Target: a maximum atomic spin moment of 3.406 μB for MnCo2Si (Heusler), within 0.005 μB. Parameter: biaxial strain in the (111) plane. Method: HSE06 in the unnamed code. The calculations were performed on structures previously relaxed with PBEsol. Permitted settings for the runs: -2, -1, 0, +1 and +2 %.

Run 1 at −2 % gives 3.388 μB. The first run used a setting at one end of the range, and its result was too low. Only settings on one side of it remain, so −1 % is run next. It gives 3.409 μB. The deviation from the target is within the tolerance, which ends the search.